Goal: a volume per atom of 31.161 Å³ for GaInTe2 (I222), within 0.020 Å³, by adjusting the strain along [100] under uniaxial stress. All runs use PET-OMat-S in UPET 0.3.1. The available settings are -1, 0, +1 and +2 %. I cannot run the calculation at any other value.

My first run is at 0 % and gives 31.278 Å³. At this point the result was too high. It is known that stretching a crystal usually gives it more volume, so the next run used -1 % and gave 31.155 Å³. The search is complete after two runs, as the result falls within the tolerance. An interpolation between the runs puts the exact value of 31.161 Å³ at about -0.95 %.